For ZrHfNbN3 (I4mm), the biaxial strain in the (110) plane giving an in-plane stress of -5.58 GPa (within 1.00 GPa) is determined by a series of MACE-MPA-0 runs in MACE 0.3.16. No settings other than -2, -1, +1 and +2 % were considered in the runs.

The first calculation, at +2 %, results in 9.77 GPa. It is known that more stretching needs more tensile stress. As the current value is too high, +1 % is run next and gives 5.19 GPa. A linear estimate from the last two runs places the target at about -1.4 %, so the nearest available setting, -1 %, is used. It gives -6.01 GPa. This is within the tolerance, and the search is ended.